To find the biaxial strain in the (100) plane at which TiO2 (I4_1/amd) has a density of 3.898 g/cm³ within 0.007 g/cm³, runs at several settings are calculated with r2SCAN in VASP. Calculations are available only at -1.6, -0.8, 0, +0.8 and +1.6 %.

A first run at 0 % yields 3.858 g/cm³. So far the value is too low. It is known that stretching a crystal usually lowers its density, and this points to -0.8 % as the next setting. The calculation there gives 3.896 g/cm³. This meets the target of 3.898 g/cm³ within the tolerance, which ends the search.